Goal of this workflow: a mean nearest-neighbour distance of 2.268 Å (within 0.001 Å) for Co3Ni2Si10 (C2/m), reached by adjusting the strain along [100] under uniaxial stress. Each run is an r2SCAN calculation in VASP 6.6.1. Only the following settings are available for runs: -3, -2, -1 and 0 %.

Running at -2 % first, we obtain 2.277 Å.

The result so far is too high. Since stretching a crystal usually moves its atoms apart, the next run moves to -3 %, which gives 2.269 Å. Since the value is within the tolerance, the workflow stops at this point.